The aim is to find the pressure at which the lattice parameter b of WSnO5 (Cm) comes to 7.0875 Å, within 0.0090 Å, using r2SCAN calculations in the unnamed code. The accessible settings are limited to 0, 2.5, 5 and 10 GPa, and no intermediate values can be run.

The search starts at 0 GPa, which gives 7.1615 Å.
At this stage the value is too high. Given that pressure usually shortens the lattice parameters, 2.5 GPa is the setting to try next, and it gives 7.1273 Å.
The last two runs, joined by a straight line, put the target near 5.4 GPa. 5 GPa is the closest available setting and gives 7.0918 Å.
That result lies within the tolerance, so the search stops here after three runs.